The aim is to find the biaxial strain in the (001) plane that brings the volume per atom of MoSiC2 (P-4m2) to 12.01 Å³ with a tolerance of 0.02 Å³. Calculations are carried out at the r2SCAN level in VASP. The settings considered here are limited to 0, +1, +2 and +3 %.

At 0 %, the first run returns 11.75 Å³. The result to date is too low. It is established that stretching a crystal usually gives it more volume, so the search continues with +1 %, for which a value of 11.88 Å³ is obtained. A linear estimate from the two latest runs gives approximately +2.0 %. Running at the nearest available setting, +2 %, yields 12.00 Å³. The target is reproduced within the tolerance, and the search terminates at this point.

For reference, the complete set of runs is given below in order of execution.

```
strain (%)  volume per atom (Å³)
0                          11.75
1                          11.88
2                          12.00
```